At which biaxial strain in the (001) plane does the density of Si2GeSnO8 (C2) come to 3.246 g/cm³? The tolerance is 0.010 g/cm³. To answer this, I ran PBEsol calculations in VASP 6.6.1. The calculations can only be done at 0, +1.2, +2.4 and +3.6 %.

The first calculation is at 0 %. The result is 3.385 g/cm³. So far the result is too high. Since stretching a crystal usually lowers its density, the next setting should be +1.2 %. The run with +1.2 % gives 3.314 g/cm³. Following a straight line through the last two points, the target lies near +2.3 %. The next run is therefore at +2.4 %. It gives 3.245 g/cm³. The target of 3.246 g/cm³ is met within the tolerance. The search took three runs.